## Exercise: the biaxial strain in the (0001) plane that gives Ag (hcp) a chosen density

Exercise: at which biaxial strain in the (0001) plane does the density of Ag (hcp) reach 10.71 g/cm³, within 0.01 g/cm³? Calculations with PBEsol in VASP 6.6.1 answer this. Runs are possible only at -0.5, 0, +0.5 and +1 %.

The first run, at 0 %, gives 10.73 g/cm³. With the value too high and given that stretching a crystal usually lowers its density, the search moves to +1 %. Result: 10.60 g/cm³. The target lies between the results at 0 % and +1 %, so +0.5 %, between the two, comes next. It gives 10.67 g/cm³. The search ends without a match: 0 % and +0.5 % are neighbouring settings whose results bracket 10.71 g/cm³, yet both miss the tolerance. Closest is 0 % (10.73 g/cm³). Linear interpolation places 10.71 g/cm³ at about +0.17 %.